My aim is a crystal among 13 crystals that contain platinum with a maximum zone-centre phonon frequency without LO shift of 313.35 cm⁻¹, give or take 7.00 cm⁻¹. I run MACE-MPA-0 calculations in MACE for one candidate after another.

The following table lists the known mean atomic mass for each candidate.

| candidate | mean atomic mass (u) |
|---|---|
| Ni2Pt2MoSi4 (P3m1) | 80 |
| Ti2Pt2SiGe (R3m) | 98 |
| NiPd3Pt2Ge3 (Pm) | 110 |
| Cu5Pt (R-3m) | 85 |
| Pt4SiGe3 (I4mm) | 128 |
| Ni2Pt2SiGe (P-6m2) | 101 |
| Ta6AlPt (Pm-3) | 163 |
| VPtRu3Si5 (P4mm) | 69 |
| Al4Pt (I4/m) | 61 |
| CoCu2Pt (Pmmm) | 95 |
| YZnPt (I4mm) | 116 |
| HfPt (CsCl type) | 187 |
| FePd3Pt4 (P-4m2) | 144 |

For crystals that contain platinum, the maximum zone-centre phonon frequency without LO shift is mostly lower where the mean atomic mass is higher, according to earlier results. This guided my choice. I started with Ta6AlPt. Its maximum zone-centre phonon frequency without LO shift comes out as 167.26 cm⁻¹. Since the result is too low, I moved to Ni2Pt2SiGe, whose mean atomic mass is lower at 101 u. The result is 295.22 cm⁻¹. From a linear estimate over the last two runs, the mean atomic mass should be about 92 u. The closest remaining candidate is CoCu2Pt at 95 u, which gives 221.47 cm⁻¹. The rule of thumb failed for CoCu2Pt, whose result moved away from the target. The mean atomic mass alone does not settle it, so the search continues. Since the result is too low, I moved to Al4Pt, whose mean atomic mass is lower at 61 u. The result is 308.91 cm⁻¹. This crystal is the one that matches the target of 313.35 cm⁻¹, so the search is complete.